The effective hole mass of 14 crystals that contain silver is calculated one candidate at a time, with HSE06 in the unnamed code, until one reaches 0.324 mₑ within 0.040 mₑ. For each candidate, the band gap from earlier calculations is:

```
candidate             band gap (eV)
Ag3P (ReO3 type)                2.0
NaCdAgSiS4 (I-4)                2.6
FeAg2GeSe4 (Pmn2_1)             1.1
Ca2GaAgSe4 (I-42m)              2.3
In3AgAs2Se2 (P-4m2)             0.5
CdCuAgGeTe4 (I-4)               0.6
Al6Ag2As3PTe4 (Fmm2)            1.5
Zn2AlAgTe4 (I-42m)              2.0
AlGaAg2O4 (P-3m1)               2.2
Mg2GaAgSe4 (I-42m)              2.5
ScAgO2 (R-3m)                   3.5
LiGa2AgSe4 (I-4)                2.3
CdAgAuSiS4 (I-4)                1.7
LiCdAgSiS4 (I-4)                2.8
```

Within crystals that contain silver, earlier results show band gap and effective hole mass mostly rising together, a larger band gap with a larger effective hole mass. This guides the search.

Starting with CdAgAuSiS4 gives an effective hole mass of 0.862 mₑ.

This is too high, so the next candidate has a smaller band gap: CdCuAgGeTe4, with 0.6 eV. It gives 0.172 mₑ.

The result lies below the target, so FeAg2GeSe4 is tried next, as its band gap is larger (1.1 eV). It gives 0.337 mₑ.

This meets the target within the tolerance, so the search ends here with this crystal.